The question was which of 9 crystals that contain gallium has an effective electron mass of 0.41 mₑ, to within 0.02 mₑ. I calculated the effective electron mass for one candidate at a time with r2SCAN in VASP. From earlier calculations, the band gap of each candidate is as follows:

| candidate | structure | band gap (eV) |
|---|---|---|
| Al3GaTe2Se2S2 | P1 | 2.2 |
| ScGaO3 | Pnma | 5.1 |
| GaIn3S6 | R3 | 0.9 |
| AlGa2As3 | Cc | 1.4 |
| Al3GaB2N6 | P31m | 4.5 |
| Al3Ga2Sb4As | Cm | 0.9 |
| Al5GaSb6 | P3m1 | 1.0 |
| AlGa2Cu3O6 | C2/m | 1.6 |
| Ga2In4AsP5 | Cm | 1.1 |

Among crystals that contain gallium, a larger band gap usually goes with a larger effective electron mass, at least in earlier results. That steered which candidates I picked. The first candidate was AlGa2As3, with an effective electron mass of 0.17 mₑ. Too low, so I moved to a crystal with a larger band gap, namely Al3GaTe2Se2S2 (2.2 eV), which gave 0.40 mₑ. So this is the crystal in question, and the search ended after two runs.